## Which of the crystals of space group R3m has the wanted effective electron mass

Which of 13 crystals of space group R3m has an effective electron mass of 0.293 mₑ, within 0.040 mₑ? We calculate the effective electron mass for one candidate at a time with r2SCAN in GPAW.

The minimum direct gap of every candidate is known from earlier calculations. The table lists them.

```
candidate	minimum direct gap (eV)
CsClO3	5.712
ZnHgS2	0.825
ZnInAsSe	0.626
ZnPbS2	2.056
RbClO3	5.583
Y2MgP2Br2	1.706
KClO3	5.437
TlGeI3	1.090
CdPbTe2	1.663
AlGa3P3N	0.552
RbGeI3	1.041
ScH3C3O6	4.027
AlGa3SbP3	0.900
```

For crystals of space group R3m, earlier results show that a larger minimum direct gap mostly goes with a larger effective electron mass. This guides the choice.

1. The first candidate is ZnHgS2. Its effective electron mass comes out as 0.107 mₑ.
2. The result falls short of the target, so a larger minimum direct gap is needed. CdPbTe2 has 1.663 eV and gives 0.434 mₑ.
3. Assuming a straight line through the last two results, the target lies at a minimum direct gap of about 1.302 eV. We pick TlGeI3, whose minimum direct gap of 1.090 eV is closest, and get 0.348 mₑ.
4. This lies above the target. We move to a smaller minimum direct gap and pick AlGa3SbP3 (0.900 eV). It gives 0.177 mₑ.
5. This lies below the target. We move to a larger minimum direct gap and pick RbGeI3 (1.041 eV). It gives 0.291 mₑ.

The target was 0.293 mₑ, and this crystal meets it. We stop after five runs.